The aim is to find, among 13 crystals that contain germanium, one with an electronic permittivity of 4.01 to within 0.04. Candidates are calculated one after another using r2SCAN+D3(BJ) in the unnamed plane-wave code. The geometries come from an earlier relaxation with r2SCAN.

Each candidate's band gap, from earlier calculations, appears in the table below.

```json
[
  {"candidate": "Mg2GeSnO6", "structure": "R3", "band gap (eV)": 4.0},
  {"candidate": "GeO2", "structure": "rutile", "band gap (eV)": 2.5},
  {"candidate": "Si2GeSnO8", "structure": "P1", "band gap (eV)": 3.9},
  {"candidate": "ZnGeO3", "structure": "R-3", "band gap (eV)": 3.2},
  {"candidate": "ZnGeO3", "structure": "R3c", "band gap (eV)": 2.5},
  {"candidate": "Ge2N2O", "structure": "Cmc2_1", "band gap (eV)": 3.4},
  {"candidate": "Ge3SnO8", "structure": "Immm", "band gap (eV)": 2.1},
  {"candidate": "GeSn3O8", "structure": "Immm", "band gap (eV)": 1.8},
  {"candidate": "MgGeO3", "structure": "R-3", "band gap (eV)": 4.8},
  {"candidate": "SiGe3N4O2", "structure": "P1", "band gap (eV)": 3.9},
  {"candidate": "Si3GeN4O2", "structure": "P1", "band gap (eV)": 4.9},
  {"candidate": "Ti3GeN4O2", "structure": "P1", "band gap (eV)": 2.6},
  {"candidate": "GeSnO4", "structure": "I4_1md", "band gap (eV)": 1.9}
]
```

Earlier results for crystals that contain germanium show that those with a larger band gap mostly have a lower electronic permittivity, and this guides the choice.

The first candidate is Si3GeN4O2, with a calculated electronic permittivity of 3.34. This is too low, so a crystal with a smaller band gap comes next: Si2GeSnO8, whose band gap is 3.9 eV. It gives 2.59. For Si2GeSnO8, the result departs from the target instead of approaching it, so the band gap alone does not decide the outcome. The search goes on. A smaller band gap is needed after this low result, and GeSn3O8, at 1.8 eV, is calculated next, giving 4.15. The value is above the target. Moving to a larger band gap, the search turns to GeSnO4 (1.9 eV), which gives 4.14. Since the result exceeds the target, the next candidate is Ge3SnO8, with a larger band gap of 2.1 eV. Its result is 4.10. Because the last result is too high, GeO2 is chosen next for its larger band gap, 2.5 eV. It yields 4.01. In total six runs were needed to find the crystal that was looked for.